There are 10 crystals that contain hafnium to choose from. We want one with a formation energy of -3.1699 eV/atom, give or take 0.1000 eV/atom. We calculate one candidate at a time with PBEsol in VASP. For each candidate, the mean atomic mass is known in advance. The values are listed here.

| candidate | mean atomic mass (u) |
|---|---|
| Sr3Hf2TiO9 (P4/mmm) | 54.1 |
| HfVSi2 (Pmmm) | 71.4 |
| HfTi2TaSi4 (Pmmm) | 70.9 |
| ZrHfPb2O6 (Pmm2) | 78.0 |
| Zr2HfS6 (P-3m1) | 61.5 |
| HfTi3O8 (Pm) | 37.5 |
| ZrHf2TiS8 (I-42m) | 62.7 |
| HfTaNbC3 (P3m1) | 81.4 |
| Hf4NbCrN6 (P-3m1) | 78.6 |
| HfHg2Se4 (I-4) | 127.9 |

The choice was guided by earlier results for crystals that contain hafnium. In that group, those with a higher mean atomic mass mostly have a higher formation energy.

Our first candidate is ZrHfPb2O6, with a calculated formation energy of -2.6071 eV/atom.

This is too high. So we pick a crystal with a lower mean atomic mass: HfTi2TaSi4, with 70.9 u. It gives -0.5067 eV/atom.

The result for HfTi2TaSi4 moved away from the target. This goes against the rule of thumb. So mean atomic mass is not all that counts. We continue the search. Since the result is too high, we look for a lower mean atomic mass. HfTi3O8 has 37.5 u. Its result is -3.1923 eV/atom.

It meets the target within the tolerance. The search needed three runs to find this crystal.